Search among films that contain selenium for a given ionisation energy

The question is which of 11 films that contain selenium has an ionisation energy of 5.223 eV, within 0.060 eV. I calculate the ionisation energy with HSEsol in VASP, one candidate at a time. Structural relaxation was done separately, with PBEsol, before the calculations reported here. Earlier calculations give the band gap for each candidate, as follows.

| candidate | crystal structure | film | band gap (eV) |
|---|---|---|---|
| Zn2TeSe(11-20) | P3m1 | 8.3 Å | 2.832 |
| Sn2TeSe(11-20) | R-3m | 8.7 Å | 0.900 |
| Ag2Se(100) | P2_12_12_1 | 9.0 Å | 1.663 |
| Sc2GeTe2Se2(010) | Imm2 | 8.5 Å | 1.266 |
| CdHgSeS(11-20) | R3m | 6.4 Å | 1.958 |
| Sb2TeSeS(010) | P2_1/m | 4.1 Å | 2.339 |
| TaAlSeO3(001) | – | 10 Å, Se at the surface | 1.892 |
| Hg2SeS(11-20) | P3m1 | 6.4 Å | 1.970 |
| Cd3TeSe2(11-20) | P3m1 | 6.6 Å | 2.252 |
| Pb2SeS(110) | P4/mmm | 9.0 Å | 1.054 |
| Cd2HgTe2Se(11-20) | P3m1 | 4.5 Å | 2.429 |

For films that contain selenium, earlier results link a larger band gap to a higher ionisation energy in most cases. That guided which candidate I took. The first calculation, for TaAlSeO3(001), gives an ionisation energy of 6.592 eV. Above the target, so next comes Sn2TeSe(11-20), whose band gap is smaller at 0.900 eV. It gives 4.798 eV. A linear estimate from the last two results points to a band gap near 1.135 eV. The closest remaining crystal is Pb2SeS(110), at 1.054 eV, which gives 4.683 eV. With Pb2SeS(110) the result moved away from the target. So band gap alone does not settle it, and I continue. Since the result is below the target, I picked a crystal with a larger band gap: Ag2Se(100), at 1.663 eV. It gives 5.853 eV. A straight line through the last two points gives a target band gap of roughly 1.335 eV. Among those left, Sc2GeTe2Se2(010) is closest at 1.266 eV, and its result is 5.190 eV. That matches the target of 5.223 eV, and the search ends after five runs.